Goal: a volume per atom of 15.5 Å³ ± 0.1 Å³ for TiWO5 (I4mm), by varying the pressure. Calculations: r2SCAN, VASP 6.6.1. Runs can be made at 0, 4, 8, 12 and 16 GPa only.

A first run at 0 GPa yields 17.4 Å³.

Because pressure lowers the volume per atom, a value that is too high calls for 8 GPa. Result: 16.5 Å³.

A straight line through the last two runs reaches the target near 16.9 GPa. The nearest available setting, 16 GPa, gives 15.3 Å³.

Between 8 GPa and 16 GPa the target is crossed. At 12 GPa: 15.9 Å³.

The search ends without a match. The results for 12 GPa and 16 GPa enclose 15.5 Å³, yet both miss the tolerance, 16 GPa being closer with 15.3 Å³. A straight line gives about 14.7 GPa.

In order, the runs were as follows.

| pressure (GPa) | volume per atom (Å³) |
|---|---|
| 0 | 17.4 |
| 8 | 16.5 |
| 16 | 15.3 |
| 12 | 15.9 |